Here I determine, with PBE calculations in VASP 6.6.1, the strain along [1-100] under uniaxial stress at which Fe3Se2S (P-6m2) has a maximum atomic spin moment of 2.769 μB within 0.006 μB. Runs were possible only at -2.4, -1.6, -0.8 and 0 %, so the answer is limited to these settings.

Starting at 0 %, I get 2.648 μB. The first run uses the setting at one end of the range and gives a value that is too low. Only settings on one side remain, so -1.6 % comes next. It gives 2.657 μB.

Still short of the target, though on the right track, I continue to -2.4 % and obtain 2.770 μB. This falls within the tolerance, so I ended the search.